This search targets a maximum zone-centre phonon frequency without LO shift of 305.89 cm⁻¹, within 0.70 cm⁻¹, for AlSb (zinc blende). The variable is the biaxial strain in the (110) plane, and PBEsol calculations in the unnamed plane-wave code supply each value. Only the settings -1.5, -0.75, 0, +0.75 and +1.5 % enter the calculations, so the answer must come from among them.

A first run at 0 % returns 311.01 cm⁻¹. This is too high, and a single run does not show which way to go, so a second run follows at +0.75 %. It gives 308.42 cm⁻¹. Drawing a straight line through the two latest results puts the target near +1.48 %. At +1.5 %, the closest setting on offer, the result is 305.80 cm⁻¹. This meets the target of 305.89 cm⁻¹ within the tolerance, so no further runs are needed.